Screening films that contain lead for ionisation energy

Calculations with r2SCAN+rVV10 in the unnamed plane-wave code, carried out for one candidate at a time, are used to find which of 11 films that contain lead has an ionisation energy of 4.490 eV within 0.100 eV.

Earlier calculations give the band gap of each candidate, as listed in the following table.

```
candidate,crystal structure,film,band gap (eV)
MoPbO4(001),I4_1/a,15.4 Å,2.799
Sn3PbO8(010),Cmmm,10.4 Å,0.632
Ti3Pb2O8(110),C2/m,5.3 Å,3.076
Pb5Te3Se2(11-20),R-3m,6.7 Å,0.218
PbSe(110),rock salt,11.0 Å,0.230
Si3PbC4(11-20),P3m1,8.1 Å,0.380
K2Ge2Pb2O7(10-10),P-3,15.0 Å,2.875
SnPb2Se3(11-20),P-3m1,4.3 Å,1.521
CdPbTe2(11-20),R-3m,9.0 Å,0.822
PbSe2(100),I4/mcm,12.8 Å,0.229
PbTe(110),rock salt,9.0 Å,1.134
```

For films that contain lead, previous results show a higher ionisation energy in most cases where the band gap is larger. This relation directs the search. For the first candidate, PbSe2(100), the calculation gives 4.911 eV. The value lies above the target. The search therefore moves to Pb5Te3Se2(11-20), with a smaller band gap of 0.218 eV, and obtains 4.547 eV. With its result inside the tolerance, this crystal is the one sought, and no further candidates are examined.